Task: find the biaxial strain in the (001) plane that gives ZrSiGe2O8 (Cmmm) a strain normal to the plane of -0.482 %, within 0.090 %. The answer comes from revPBE calculations done in SIESTA. Runs can only be done at -1.6, -0.8, +0.8 and +1.6 %.

At -0.8 %, the first value is 0.505 %. So far the result is too high. It is known that a crystal that is stretched in a plane usually gets thinner across it. This points to +1.6 % as the next setting, which gives -0.860 %. A straight line through the last two runs reaches the target at about +0.94 %. The nearest available setting is +0.8 %, which gives -0.452 %. This is within the tolerance. The search is complete.